The question is at what thickness of a film with (100) faces the band gap of ScInO3 (C2/m) equals 1.94 eV, give or take 0.01 eV. Each run is an LDA calculation in CP2K. The geometries used here had been relaxed with PBEsol first. The choice is limited to 5.7, 11.5, 17.2 and 23 Å. Settings in between can't be run.

The first run, at 17.2 Å, gives 1.98 eV.
That is too high. One run alone does not tell which way to go, so the next is at 11.5 Å. It gives 1.94 eV.
Close enough to the target of 1.94 eV. The search ends after two runs.